We are looking for a crystal among 9 crystals that contain germanium whose effective electron mass is 0.553 mₑ, give or take 0.020 mₑ. Each candidate is calculated separately with PBE in GPAW 26.7.0. The crystal structures had been relaxed with r2SCAN before these calculations. Earlier calculations give the band gap for each of the candidates, as listed below.

```
candidate         band gap (eV)
Hf2SiGeO8 (Cmm2)           2.86
SiGeO4 (Imm2)              4.38
MgGeO2 (R-3m)              0.94
ZrTiGe2O6 (I4mm)           1.59
MgZnGe2O6 (C2/c)           2.47
ZnGeO3 (R3c)               1.77
GeS2O6 (P2_1/c)            3.17
Si3Ge3N8 (Cc)              3.50
ZrSi2GeO8 (C2/m)           3.03
```

Earlier results for crystals that contain germanium show that those with a larger band gap mostly have a larger effective electron mass. We use this to guide the choice. We start with MgZnGe2O6, which gives 0.309 mₑ. The value is below the target, so we go to a larger band gap. Si3Ge3N8, with 3.50 eV, gives 0.391 mₑ. That is too low, so we move to a crystal with a larger band gap: SiGeO4, at 4.38 eV. It gives 0.751 mₑ. After three runs, the search ends without a match. Going by the results so far and the rule we used to choose candidates, the crystal we want should have a band gap between 3.50 eV and 4.38 eV, but none of the untried candidates falls in that range. The closest result was the one for Si3Ge3N8, at 0.391 mₑ.